## Finding the share of I replaced by Br that gives BiI (C2/m) a chosen maximum zone-centre vibration frequency

Goal: a maximum zone-centre vibration frequency of 141.39 cm⁻¹ for BiI (C2/m), within 0.90 cm⁻¹, by choosing the share of I replaced by Br. Method: PBE+D3(BJ), run in the unnamed plane-wave code. Runs are available only at 0, 25, 75 and 100 %.

The search starts at 25 %, which gives 134.33 cm⁻¹.

Too low so far. We cannot yet tell which way to move. The second run, at 100 %, yields 146.89 cm⁻¹.

Draw a straight line through the last two results. It meets the target near 67 %. We run the nearest setting, 75 %, and get 141.72 cm⁻¹.

The result is close enough to 141.39 cm⁻¹. The search is complete after three runs.